Adjustment of pressure to reach a set volume per atom for ZrSi5Ge3C3 (Pm)

Calculations with PBEsol in GPAW were used to find at which pressure the volume per atom of ZrSi5Ge3C3 (Pm) came to 14.35 Å³, within 0.10 Å³. The runs were restricted to the following settings: 0, 4, 8 and 16 GPa.

The run at 0 GPa came first and gave 15.33 Å³.
It was known that pressure lowers the volume per atom. As the value was too high, 4 GPa was chosen next, and it gave 14.82 Å³.
The straight line through the two most recent results crossed the target near 7.7 GPa. At 8 GPa, the nearest available setting, the result was 14.37 Å³.
This was within the tolerance, and the search ended.